Which crystal has a band gap of 1.3 eV, within 0.1 eV? There are 11 crystals of space group P-3m1 to choose from. We calculate the band gap for one at a time, with r2SCAN+D4 in VASP 6.6.1. All structures were first relaxed. This was done with PBEsol.

The table lists the known mean atomic mass of each candidate.

| candidate | mean atomic mass (u) |
|---|---|
| BaAg2S2 | 83.44 |
| BaCd2As2 | 102.40 |
| Sr2MgH6 | 22.84 |
| AlGaIn2O4 | 48.79 |
| Hg3Sb2 | 169.06 |
| Mg3Sb2 | 63.29 |
| EuMg2Bi2 | 123.71 |
| ZnCd2O3 | 56.37 |
| BaCd2Sb2 | 121.13 |
| AlGaCu2O4 | 35.97 |
| SrZn2Sb2 | 92.38 |

To choose, we look at earlier results for crystals of space group P-3m1. There, a smaller band gap mostly goes with a higher mean atomic mass.

1. The first candidate is Sr2MgH6. Its band gap comes out as 3.3 eV.
2. The value exceeds the target. Next is BaCd2As2, with a higher mean atomic mass, namely 102.40 u. The calculation gives 0.8 eV.
3. By a linear estimate, the target needs a mean atomic mass of about 86.49 u. The nearest crystal left is BaAg2S2, with 83.44 u. Its value is 1.3 eV.

This is the crystal sought. We found it after three runs.